**The Fermi velocity of HfTiMo2 (P2/m) as a function of the pressure**

The aim of this part is to find the pressure at which the Fermi velocity of HfTiMo2 (P2/m) reaches 4.307 ×10⁵ m/s, to within 0.007 ×10⁵ m/s, using PBEsol calculations in VASP. Only the settings 0, 1.5, 3, 4.5 and 6 GPa were available for the runs.

At 1.5 GPa, the first calculation gives 4.233 ×10⁵ m/s. This value is lower than the target, and to find out which way to go a second run was made at 0 GPa, which gives 4.197 ×10⁵ m/s.

A straight line through the last two runs reaches the target at about 4.6 GPa, so the next run was made at the nearest available setting, 4.5 GPa, which gives 4.303 ×10⁵ m/s. This meets the target: at 4.5 GPa the result is 4.303 ×10⁵ m/s, after three runs in total.